Calculations with LDA in VASP are used to determine the biaxial strain in the (100) plane at which the mean nearest-neighbour distance of Mg3Zn5S8 (Pm) comes to 2.3139 Å, within a tolerance of 0.0020 Å. Runs can be made at -2, -1, 0, +1 and +2 %, but not at values in between or beyond these.

A first calculation at -1 % returns 2.3098 Å.

The result up to this point is too low. It is known that stretching a crystal usually moves its atoms apart, so the setting has to be shifted accordingly, and with 0 % the calculation gives 2.3183 Å.

The search ends without a suitable setting. The results for the neighbouring settings -1 % and 0 % lie on either side of the target of 2.3139 Å, but neither falls within the tolerance. The closer of the two is -1 %, with 2.3098 Å, and a straight line between the two results would reach the target at about -0.5 %.